We have 9 crystals of space group P2_1/m that contain phosphorus and want one whose density is 3.163 g/cm³, give or take 0.300 g/cm³. The density is calculated with MACE at the MACE-MPA-0 level, one crystal at a time.

For every candidate we already know the mean atomic mass, as shown in the following table.

\begin{tabular}{lr}
\hline
candidate & mean atomic mass (u) \\
\hline
ZrHfCoP & 89.91 \\
SiGe2P4 & 42.46 \\
Na3MnPCO7 & 21.45 \\
Na2SnPCO7 & 26.64 \\
ZrHfNiP & 89.85 \\
RbPH2O4 & 22.81 \\
Hf2CoP & 111.72 \\
Ag3SnP7 & 59.92 \\
Si2GeP4 & 36.10 \\
\hline
\end{tabular}

In earlier results for crystals of space group P2_1/m that contain phosphorus, the mean atomic mass and the density mostly rise together, with a higher mean atomic mass going with a higher density. This tells us which candidate to pick. Our first calculation is for Si2GeP4, and it gives 2.735 g/cm³. Since the value is too low, we look for a higher mean atomic mass. Ag3SnP7 has 59.92 u, and its result is 4.832 g/cm³. Using a linear estimate from the last two results, the target should lie at a mean atomic mass of about 40.96 u. The nearest candidate left is SiGe2P4, at 42.46 u, which gives 3.123 g/cm³. That is close enough to the target of 3.163 g/cm³, so the search ends with this crystal.